At which biaxial strain in the (110) plane does the density of KMgF3 (cubic perovskite) come to 2.966 g/cm³, within a tolerance of 0.004 g/cm³? Calculations with PBE, carried out in Quantum ESPRESSO 7.5, are used to answer this. Runs were possible at -1, -0.5, 0, +0.5 and +1 % only, and the discussion below is confined to these settings.

The search begins at 0 %, where the result is 3.009 g/cm³. At +0.5 %, the calculation gives 2.986 g/cm³. This setting was selected because the preceding value was too high and because stretching a crystal usually lowers its density.

Drawing a straight line through the two most recent results, the target would be met at approximately +0.93 %. The calculation is therefore made at +1 %, the nearest available setting, and gives 2.966 g/cm³. This lies within the tolerance, and the search therefore ends after three runs.